Calculations with MACE-MPA-0 in MACE 0.3.16 are used to answer one question: at which biaxial strain in the (0001) plane does ZrHf3WMoN6 (R3) reach a mean nearest-neighbour distance of 2.229 Å, within 0.001 Å? The choice is restricted. Runs are possible at -1.2, 0, +1.2 and +2.4 %, and not at values in between.

A first calculation at 0 % gives 2.237 Å. Here the result is too high. Since stretching a crystal usually moves its atoms apart, we can tell where to look rather than guess. The next run uses -1.2 %, and it yields 2.229 Å. This meets the target of 2.229 Å within the tolerance. The search took two runs.